**B2PN (single layer): locating a target mean nearest-neighbour distance as a function of biaxial strain in its plane**

The biaxial strain in its plane at which the mean nearest-neighbour distance of B2PN (single layer) reaches 1.5901 Å, within 0.0040 Å, is determined from GFN1-xTB calculations performed with tblite. No settings other than -3, -1.5, 0, +1.5 and +3 % were available for the calculations.

The first run, at 0 %, gives 1.5684 Å.

The current value was too low. Given that stretching a crystal usually moves its atoms apart, a run at +1.5 % was carried out, and 1.5895 Å was found.

The tolerance is therefore satisfied, and the search was completed after two runs.